## Controlling the uniaxial stress of La (hcp) with the strain along [11-20] under uniaxial stress

Our aim is a uniaxial stress of -0.8 GPa for La (hcp), within 0.1 GPa, by choosing the strain along [11-20] under uniaxial stress. We find the right setting through PBEsol calculations done with VASP. We are restricted here to a fixed set of settings, namely -2.4, -1.2, +1.2 and +2.4 %.

At -1.2 %, the first calculation yields -0.4 GPa. We know that more stretching needs more tensile stress. With the current value too high, this points to -2.4 % as the next setting, and the run there gives -0.9 GPa. Since this falls within the tolerance, the search ends after two runs.